The elastic constant C44 of crystals that contain gallium: a targeted search

Among 11 crystals that contain gallium, a crystal is sought whose elastic constant C44 equals 7.2 GPa to within 0.3 GPa. Candidates are calculated one after the other with rev-vdW-DF2 in VASP. Values of the formation energy, known from earlier calculations, are tabulated below for all candidates.

```
candidate            formation energy (eV/atom)
GaBAsN (P-6m2)                            0.146
Ga2TeSe (R3m)                            −0.419
GaInTe2 (P-6m2)                          −0.292
MgGa2Se4 (R-3m)                          −0.772
GaP (P-6m2)                               0.041
Mg2Ga2Te2S3 (P-3m1)                      −0.948
GaInSe2 (R3m)                            −0.500
Ga2TeSe (P6_3mc)                         −0.418
GaBP2 (P-6m2)                             0.464
GaTe (P-6m2)                             −0.323
GaN (P-6m2)                              −0.229
```

For crystals that contain gallium, earlier results indicate that the elastic constant C44 is mostly lower where the formation energy is higher. The choice of the next candidate follows this.

Starting with Ga2TeSe (P6_3mc), the calculation gives an elastic constant C44 of 8.3 GPa. Since the value is too high, a candidate with a higher formation energy follows, namely GaTe with −0.323 eV/atom. The calculation gives 9.7 GPa. The result for GaTe does not follow the rule of thumb, as it moved away from the target. The formation energy is therefore not all that matters, and the search is continued. As the value exceeds the target, the next candidate is chosen with a higher formation energy. This is GaP (0.041 eV/atom), which yields 7.4 GPa. Having reached the target after three runs, the search ends with this crystal.